At which strain along [111] under uniaxial stress does the volume per atom of ZnS (zinc blende) come to 20.49 Å³, within 0.01 Å³? Calculations with PET-OMat-S in UPET answer this. Calculations can be run only at the following settings: 0, +0.8, +1.6 and +2.4 %.

Starting at +0.8 %, the calculation gives 20.30 Å³. So far the result is too low. It is known that stretching a crystal usually gives it more volume, and this points to +1.6 % as the next setting. That run gives 20.39 Å³. A linear estimate from the last two runs puts the target at about +2.49 %. We run the nearest available setting, +2.4 %, and get 20.49 Å³. The value falls within the tolerance of the target, which completes the search in three runs.